**Screening crystals that contain calcium for a wanted value of the elastic constant C44**

Which of 14 crystals that contain calcium has an elastic constant C44 of 20.1 GPa, within 2.0 GPa? The elastic constant C44 is calculated for one candidate at a time with SevenNet-0 in SevenNet. The following values of formation energy come from earlier calculations on the candidates.

| candidate | formation energy (eV/atom) |
|---|---|
| BaCaSn2O6 (Fm-3m) | -2.1598 |
| BaCaScNbO6 (R3) | -3.0872 |
| Ba4CaO5 (I4/mmm) | -2.5838 |
| SrCaSn2O6 (P4/mmm) | -2.1654 |
| CaInAsO (P6_3mc) | -1.4101 |
| Ca2ZnCdO4 (P4/mmm) | -2.0525 |
| SrCa6Ge (P4/mmm) | -0.1158 |
| SrCaCr2Bi4 (P4mm) | -0.2140 |
| Ca3GeO (Pm-3m) | -1.5963 |
| Ca2ZnO3 (P-6m2) | -2.3482 |
| Ca2IrSnO6 (P4/mmm) | -1.7664 |
| CaZn6CdS8 (P-42m) | -0.8894 |
| CaIn2AsP (P6_3mc) | -0.6016 |
| NaCaO2 (P4/mmm) | -1.8709 |

Among crystals that contain calcium, a higher formation energy has mostly gone together with a lower elastic constant C44 in earlier results. The search uses this as a guide. Candidate 1 is Ba4CaO5, giving 27.9 GPa. The value is too high, so the search turns to a higher formation energy: SrCaSn2O6, at -2.1654 eV/atom, gives 66.6 GPa. SrCaSn2O6 takes the value further from the target, not closer, which shows that the formation energy is only part of the picture. The search carries on. Since the value is too high, the next crystal should have a higher formation energy. The choice is SrCaCr2Bi4, at -0.2140 eV/atom, and it yields 9.6 GPa. A straight line through the last two results puts the target at a formation energy of about -0.5735 eV/atom. Of the remaining candidates, CaIn2AsP comes nearest (-0.6016 eV/atom), and it gives 19.4 GPa. This crystal is the one that was looked for, so the search ends here.